The task is to find a crystal among 11 crystals that contain indium whose elastic constant C11 is 168 GPa. A deviation of 10 GPa is allowed. We calculate one candidate after another with PBEsol in VASP 6.6.1.

We start from known values. The table shows the formation energy of each candidate, taken from earlier calculations.

| candidate | structure | formation energy (eV/atom) |
|---|---|---|
| YSc2InN4 | R-3m | −1.436 |
| AlInPt | half-Heusler | −0.602 |
| In2Ir | I4/mcm | −0.160 |
| InCuSn2 | P4/mmm | 0.190 |
| InAs | zinc blende | −0.197 |
| InNi3 | I4/mmm | −0.077 |
| GaIn2Sb3 | I-4m2 | −0.074 |
| InBP2 | R3m | 0.145 |
| Sc2Al3InN6 | P-3m1 | −1.278 |
| In2PN | P-4m2 | 0.032 |
| Lu3InC | Pm-3m | −0.592 |

Among crystals that contain indium, a higher formation energy mostly goes with a lower elastic constant C11. This is known from earlier results. It guides the choice of candidates.

The first calculation is for GaIn2Sb3. It gives 78 GPa.

Too low. We move to a lower formation energy and choose Lu3InC (−0.592 eV/atom). The result is 211 GPa.

Too high. We move to a higher formation energy and choose In2Ir (−0.160 eV/atom). The result is 161 GPa.

This crystal meets the tolerance. The search ends after three runs.